### Strain along [001] under uniaxial stress as a means of setting the uniaxial stress of HfTi2Ta3N6 (Pmm2)

The aim is to find the strain along [001] under uniaxial stress that brings the uniaxial stress of HfTi2Ta3N6 (Pmm2) to −0.704 GPa with a tolerance of 0.100 GPa. Calculations are carried out at the CHGNet 0.3.0 level in the chgnet package. No settings other than -1.5, -0.75, +0.75 and +1.5 % were included in the calculations.

The search begins at +1.5 %, where the value is 1.321 GPa. The result to date is too high. It is established that more stretching needs more tensile stress, so the search continues with +0.75 %, for which a value of 0.638 GPa is obtained. The last two runs, joined by a straight line, indicate a setting of about −0.72 %. The nearest available choice is −0.75 %, returning −0.706 GPa. The result agrees with −0.704 GPa to within the tolerance, so the search ends here, after three runs in total.